Target: a formation energy of -0.4260 eV/atom, within 0.0300 eV/atom. Candidates: 9 crystals that contain bromine. Each is calculated in turn with rev-vdW-DF2 in Quantum ESPRESSO.

Each candidate's volume per atom is already known from earlier calculations, as listed below.

```
candidate  structure  volume per atom (Å³)
Al2PBr         P-6m2                 25.87
SrPbBr4       P4/nmm                 31.76
InAuBrCl        Amm2                 25.09
PBr2             P-1                 30.66
GePbI2Br2       R-3m                 35.59
CdPb2Br6        P3m1                 33.07
Cu2PBr         P-6m2                 20.49
SnPbI2Br2         Pm                 38.24
Sn2AsBr       Pmn2_1                 29.40
```

Earlier results for crystals that contain bromine show that those with a larger volume per atom mostly have a lower formation energy. This guides the choice of candidate. SnPbI2Br2 comes first. Its formation energy is -0.9628 eV/atom. Below the target. CdPb2Br6 has a smaller volume per atom, 33.07 Å³, and gives -1.0983 eV/atom. The result of CdPb2Br6 is further from the target, not closer. So more than the volume per atom is at work. The search goes on. Since the value is too low, Al2PBr is tried next for its smaller volume per atom of 25.87 Å³. It gives -0.2879 eV/atom. That is too high, so the next candidate has a larger volume per atom: Sn2AsBr, at 29.40 Å³. It gives -0.4202 eV/atom. A match. Search finished after four runs.